This section describes a search: at which strain along [0001] under uniaxial stress does the band gap of AlSb (wurtzite) come to 0.83 eV, within 0.01 eV? The calculations were done with RPBE+D3, using GPAW 26.7.0. Keep in mind that calculations can be run only at -2.25, -1.5, -0.75 and 0 %, so the answer has to be one of these settings.

The search begins at 0 %, with a result of 1.06 eV. Because the first run already sat at the end of the range and came out too high, every remaining setting lies on one side of it. We therefore continued with -0.75 % and obtained 1.00 eV. A linear estimate from the last two runs puts the target near -2.87 %. We run at -2.25 %, the closest setting available, and get 0.83 eV. This meets the target of 0.83 eV within the tolerance, so no further runs are needed.